Cd3HgSe2S2 (Pmm2): in-plane stress against biaxial strain in the (100) plane

We search for the biaxial strain in the (100) plane that brings the in-plane stress of Cd3HgSe2S2 (Pmm2) to −0.6 GPa. The tolerance is 0.1 GPa. All runs use PBEsol in VASP. Calculations can be done for -1.5, -0.75, +0.75 and +1.5 % and for no other setting.

A run at −1.5 % comes first. It gives −1.2 GPa. The current value is too low. The next setting follows from physics, because more stretching needs more tensile stress. We choose +0.75 %. It yields 0.6 GPa. A straight line through the last two runs reaches the target at about −0.75 %. The nearest available setting is −0.75 %. It gives −0.6 GPa. This falls within the tolerance of the target value, −0.6 GPa. The search ends after three runs.